Which biaxial strain in the (10-10) plane brings Zn2TeSe (P3m1) to the target in-plane stress?

The aim is to find the biaxial strain in the (10-10) plane at which Zn2TeSe (P3m1) reaches an in-plane stress of -1.06 GPa, to within 0.20 GPa. We use PET-OMAD-S calculations, run in UPET. The workflow supports runs at -2, -1, +1 and +2 % and at no other settings.

At +1 %, the first run gives 0.99 GPa. The value so far is too high. Since more stretching needs more tensile stress, the next setting to try is -2 %, which gave -2.04 GPa. Drawing a straight line through the last two results puts the target at about -1.0 %. We run at -1 %, the closest setting available, and get -1.00 GPa. This is close enough to the target of -1.06 GPa, and the search ends after three runs.

All of the runs mentioned above are gathered in the following table, in the order they were made.

```
strain (%)  in-plane stress (GPa)
1                            0.99
-2                          -2.04
-1                          -1.00
```